Search over the biaxial strain in the (001) plane for ZnSe (zinc blende), target mean nearest-neighbour distance 2.446 Å, tolerance 0.001 Å. Method PBEsol, program VASP 6.6.1. Runs can be set up at -1.5, -0.75, 0, +0.75 and +1.5 %. Intermediate settings are not possible.

Run 1, at 0 %, gives 2.441 Å.

Current value: too low. Since stretching a crystal usually moves its atoms apart, the next setting is +0.75 %. Result: 2.446 Å.

That meets the target 2.446 Å within tolerance. Search stopped after two runs.